The objective was a strain normal to the plane of -0.815 % (tolerance 0.200 %) for La5YO9 (P3m1), adjusted through the biaxial strain in the (11-20) plane. Runs were done in Quantum ESPRESSO with PBE. The available runs covered -1.5, -0.75, +0.75 and +1.5 %, and nothing in between or beyond.

At -0.75 %, the initial run yielded 0.783 %. Because a crystal that is stretched in a plane usually gets thinner across it, and because the value so far was too high, the search continued with +0.75 %. This run gave -0.765 %. This satisfied the target value, -0.815 %, within the tolerance. The search was stopped after two runs.